**Adjustment of the shear modulus of Al2O3 (R-3c) by share of Al replaced by Ga**

The following runs, performed with PET-OMAD-S in UPET 0.3.1, seek the share of Al replaced by Ga that brings the shear modulus of Al2O3 (R-3c) to 122.59 GPa, with a tolerance of 3.00 GPa. Calculations are available only at the following settings: 0, 25, 50, 75 and 100 %.

The search begins at 100 %, where the result is 92.55 GPa. At the extreme setting used first, the value was too low. This leaves only the settings on one side to be tried. The run at 50 % gives 122.62 GPa. With this result inside the tolerance, the search is complete after two runs.